Which uniaxial strain along z gives SnS2 (2H-MoS2 type) a volume per atom of 22.12 Å³, within 0.06 Å³? This is found by calculation, with PBE+D3(BJ) in the unnamed code. Runs are possible only at -5.45, -2.2, -0.92 and 0 %.

The search begins at −0.92 %, which gives 21.90 Å³.

0 % is tried next because the value so far is too low and stretching a crystal usually gives it more volume. The result is 22.10 Å³. That is within the tolerance, so the search ends here.